The strain along [0001] under uniaxial stress is varied until the band gap of AlGaIn2O6 (R3) comes to 1.806 eV, within 0.006 eV. The runs use PBE in VASP 6.6.1. Only 0, +0.75, +1.5 and +2.25 % are possible as settings for the runs.

The first setting is 0 %, and it gives 1.918 eV. The first run used a setting at one end of the range, and its result was too high. Only settings on one side of it remain. The next run uses +0.75 % and gives 1.887 eV. A linear estimate from the last two runs points to about +2.71 %. The closest setting on offer is +2.25 %. It gives 1.807 eV. This is within the tolerance. The search is complete.